The question was which of 8 crystals with the half-Heusler structure had an elastic constant C12 of 53.3 GPa, within 3.0 GPa. It was answered by PBEsol calculations in the unnamed plane-wave code, one candidate after another. For each candidate, the mean nearest-neighbour distance from earlier calculations is given here.

```
candidate  mean nearest-neighbour distance (Å)
ScNiSb                                  2.6117
MgAgSn                                  2.7917
YPtBi                                   2.8793
AlCuRh                                  2.4335
InAuPd                                  2.7061
LaPtBi                                  2.9729
LiMgBi                                  2.8061
InCuAu                                  2.6718
```

Among crystals with the half-Heusler structure, a larger mean nearest-neighbour distance mostly went with a lower elastic constant C12 in earlier results, and the search made use of this. The first calculation, for YPtBi, gave an elastic constant C12 of 68.5 GPa. To bring the value down, a larger mean nearest-neighbour distance was needed. LaPtBi, with a mean nearest-neighbour distance of 2.9729 Å, came next and gave 56.1 GPa. This was the crystal that had been looked for, and the search ended after two runs.